Finding the biaxial strain in the (0001) plane that gives SnPbTeS (R3m) the wanted mean nearest-neighbour distance

At what biaxial strain in the (0001) plane does the mean nearest-neighbour distance of SnPbTeS (R3m) come to 2.949 Å (within 0.001 Å)? To find out, we ran LDA calculations in CP2K. The available settings are -1.5, -1, -0.5 and 0 %, and no others can be run.

The first run, at -1 %, gives 2.938 Å. Running 0 % next gives 2.949 Å. The choice of side comes from the fact that stretching a crystal usually moves its atoms apart, and the value before it was too low. This is close enough to the target of 2.949 Å, which ends the search after two runs.